The biaxial strain in the (110) plane is varied until the volume per atom of Cu3N (ReO3 type) comes to 13.44 Å³, within 0.02 Å³. The runs use r2SCAN in the unnamed code. The search is limited to the settings -1.6, -0.8, 0, +0.8 and +1.6 %, since runs are possible there and nowhere else.

The first run, at 0 %, gives 13.58 Å³. So far the result is too high. It is known that stretching a crystal usually gives it more volume. This points to -0.8 % as the next setting, which gives 13.48 Å³. The direction was right, but the step was too short. Going further to -1.6 % gives 13.38 Å³. Both -1.6 % and -0.8 % fall outside the tolerance, although the target of 13.44 Å³ lies between their results. They are neighbours, so no setting remains between them. The nearest result is that of -0.8 %, 13.48 Å³. A straight line through the two results meets the target near -1.12 %.